Share of Sb replaced by As as a handle on the volume per atom of Al2Ga2InSb5 (Cm)

I looked for the share of Sb replaced by As that brings the volume per atom of Al2Ga2InSb5 (Cm) to 30.663 Å³, within 0.300 Å³, using SevenNet-l3i5 in SevenNet. Keep in mind that runs are only possible at 0, 20, 60, 80 and 100 %, so the answer has to be one of those settings.

Starting at 0 %, the result is 31.175 Å³.

That first value was too high, and because it came from the setting at the edge of the range, there's just one direction left to try. 60 % came next and gave 27.266 Å³.

With the target bracketed by 0 % and 60 %, the next setting is 20 %, between them. That gives 29.854 Å³.

So the search ends without a match. The results for 0 % and 20 % bracket 30.663 Å³, but both are outside the tolerance. The nearest is 0 % at 31.175 Å³, and a linear interpolation suggests the target would be reached at about 8 %.